This search targets a volume per atom of 28.881 Å³, within 0.050 Å³, for Ca3SiSe (Imma). The variable is the biaxial strain in the (001) plane, and PBEsol calculations in the unnamed plane-wave code supply each value. Runs are available at -3, -2, -1 and 0 % and at no other settings.

The first run, at 0 %, gives 29.892 Å³. The value so far is too high. Since stretching a crystal usually gives it more volume, the search moves to -1 %, which gives 29.573 Å³. The two most recent runs define a straight line that meets the target at about -3.2 %. The run at -3 %, the nearest available setting, gives 28.907 Å³. This is within the tolerance of the target value, so the search ends.